Data on crystals that contain arsenic: selection by density

Sought: a crystal among 12 crystals that contain arsenic whose density is 6.74 g/cm³, within 0.10 g/cm³. The density is obtained with PBE+D3(BJ) in VASP 6.6.1, for one candidate at a time.

Below, the mean atomic mass, already known for every candidate, is listed.

```
candidate	mean atomic mass (u)
InAs3Se3S3 (R3m)	67
TaAs2 (I4/mmm)	110
AsP3 (Cm)	42
Cd3As2 (Pn-3m)	97
InAs (P4/nmm)	95
LiAsBr4 (C2/m)	67
MgSnAs2 (R3m)	73
VBiAs2Cl2 (P-6m2)	80
AuBiAsI (R3m)	152
SbAsI6 (R3)	120
AlCuAsBr (R3m)	61
B2AsN (P-4m2)	28
```

Among crystals that contain arsenic, a higher mean atomic mass has mostly been found together with a higher density in earlier results, and the selection was guided accordingly. For the first candidate, AsP3, a value of 3.72 g/cm³ is found. The last value lies below the target. Moving to a higher mean atomic mass, InAs (95 u) is calculated, and 6.74 g/cm³ is obtained. The target 6.74 g/cm³ is thereby met, so this crystal was taken as the one looked for.